Which of 13 crystals that contain tungsten has a formation energy of -1.9098 eV/atom, to within 0.1000 eV/atom? We calculate the formation energy with r2SCAN in VASP 6.6.1, one candidate at a time. The mean nearest-neighbour distance of each candidate is known from earlier calculations and is listed below.

| candidate | structure | mean nearest-neighbour distance (Å) |
|---|---|---|
| TiWSiC | R3m | 2.24 |
| Ti3W2MoSi3 | I4mm | 2.65 |
| NbWO5 | I4mm | 1.87 |
| VWB4 | Pmmm | 1.93 |
| W4MoC5 | Cm | 2.20 |
| WAs2 | Pa-3 | 2.57 |
| Ru3WSi2 | P4/mmm | 2.52 |
| Ta3W3C2N | P3 | 2.12 |
| HfW2SnO10 | Pm | 1.89 |
| TiRu5W4 | P4/mmm | 2.69 |
| TiWSi2 | Pmm2 | 2.60 |
| CaMg2WO6 | P2_1/c | 1.97 |
| PdWMoSi3 | Amm2 | 2.57 |

For crystals that contain tungsten, earlier results suggest that mean nearest-neighbour distance and formation energy mostly rise together. A candidate with a larger mean nearest-neighbour distance is therefore likely to have a higher formation energy, and we choose accordingly.

We begin with PdWMoSi3, for which the calculation gives 0.0095 eV/atom.

Too high, then, and so the next candidate should have a smaller mean nearest-neighbour distance. We take CaMg2WO6 (1.97 Å) and find -2.8132 eV/atom.

The value lies below the target. Moving to a larger mean nearest-neighbour distance, we calculate TiWSiC, whose mean nearest-neighbour distance is 2.24 Å, and get -0.3501 eV/atom.

The last two results, joined by a straight line, reach the target at a mean nearest-neighbour distance of roughly 2.07 Å. Ta3W3C2N, with 2.12 Å, is the nearest candidate left, and its result is -0.4483 eV/atom.

After four runs, the search ends without a match. Taken together, the results so far and the rule that guided the search place the wanted crystal at a mean nearest-neighbour distance between 1.97 Å and 2.12 Å, yet none of the untried candidates falls in that range. The closest result was that of CaMg2WO6, at -2.8132 eV/atom.